## Selection of a crystal from crystals of four elements by its band gap

We screen 11 crystals of four elements for a band gap of 3.390 eV, allowing 0.200 eV, with sequential CAM-B3LYP calculations in VASP. The crystal structures come from a prior relaxation with HSE06. The following table gives the known mean atomic mass of each candidate.

| candidate | mean atomic mass (u) |
|---|---|
| Rb2KNb3O9 (P3m1) | 42.18 |
| MgIn2SnAs4 (I-42m) | 84.04 |
| MgIn2SnAs4 (I-4) | 84.04 |
| Na4P3C4N (Pmm2) | 20.58 |
| Ba2TaBiO6 (C2/m) | 76.06 |
| MgIn2SnAs4 (Aem2) | 84.04 |
| Zr2HfTiS8 (C222) | 55.44 |
| Na4P3C4N (Fmm2) | 20.58 |
| MgIn2SnAs4 (P1) | 84.04 |
| Na4P3C4N (Amm2) | 20.58 |
| Zr2HfTiO8 (C222) | 44.73 |

The choice of candidates follows a trend seen in earlier results for crystals of four elements. In these, a higher mean atomic mass usually comes with a smaller band gap.

For Na4P3C4N (Fmm2), the first candidate, the calculation gives 6.863 eV. The result lies above the target, which points to Ba2TaBiO6 with its higher mean atomic mass of 76.06 u. It yields 6.445 eV. A higher mean atomic mass should lower the result, so we calculate MgIn2SnAs4 (I-42m), with 84.04 u, and find 3.195 eV. This crystal is therefore the one we look for, and the search ends.